### Finding the share of Zn replaced by Ni that gives ZnPt (P4/mmm) a chosen density of states near the Fermi level

For ZnPt (P4/mmm), the question is at which share of Zn replaced by Ni the density of states near the Fermi level reaches 1.14 states/eV per atom, within 0.06 states/eV per atom. Calculations with PBE in GPAW 26.7.0 answer it one run at a time. Only the following settings can be computed: 0, 33.3, 66.7 and 100 %.

We begin at 33.3 %, which gives 0.66 states/eV per atom. The value is below the target, but from one run we cannot yet tell which way the setting should change. A second run at 100 % gives 1.45 states/eV per atom.

A linear estimate from the last two runs puts the target near 74 %. The nearest setting we can use is 66.7 %, and it yields 1.14 states/eV per atom. The target of 1.14 states/eV per atom has now been reached closely enough, and the search finishes after three runs.

For reference, all the runs mentioned so far are collected here in the order they were made.

\begin{tabular}{lr}
\hline
share replaced (\%) & DOS within 0.4 eV of the Fermi level (states/eV per atom) \\
\hline
33.3 & 0.66 \\
100 & 1.45 \\
66.7 & 1.14 \\
\hline
\end{tabular}